We search among 8 crystals that contain germanium for one with a minimum direct gap of 0.6 eV within 0.1 eV, computing one candidate at a time with rev-vdW-DF2 in CP2K 2026.2. Earlier calculations give the volume per atom for every candidate, as the following table shows.

```
candidate,structure,volume per atom (Å³)
CaGeO3,cubic perovskite,10.9
Si2GeN4,R3m,9.0
ScGeSbTe4,R3m,30.9
Ge2TeSe,P2_1/m,26.9
GeSnS4,I4_1/a,24.3
Ge2TeS,Cm,25.0
Ge6Te2SeS3,C2/m,23.4
SiGe4PbN8,C2/m,11.0
```

Among crystals that contain germanium, a larger volume per atom has mostly gone together with a smaller minimum direct gap in earlier results, and the search makes use of this. For ScGeSbTe4, the first candidate, we obtain a minimum direct gap of 0.2 eV. The result lies below the target. We move to a smaller volume per atom and choose Ge2TeSe (26.9 Å³), which yields 0.6 eV. This crystal is the one the search looks for, and the search ends after two runs.